Setting the lattice parameter b of AuSbSeS (Amm2) through the pressure

Search over pressure for AuSbSeS (Amm2), target lattice parameter b 3.7820 Å within 0.0006 Å, using PBEsol in VASP 6.6.1. Runs are possible only at 0, 0.5, 1 and 2 GPa.

First run at 2 GPa: 3.7692 Å.

So far the value is too low. It is known that pressure usually shortens the lattice parameters, so the next run uses 0.5 GPa and gives 3.7787 Å.

The last two points, joined by a straight line, give about -0.02 GPa. Closest available is 0 GPa, giving 3.7818 Å.

That meets the target of 3.7820 Å within tolerance after three runs. Search complete.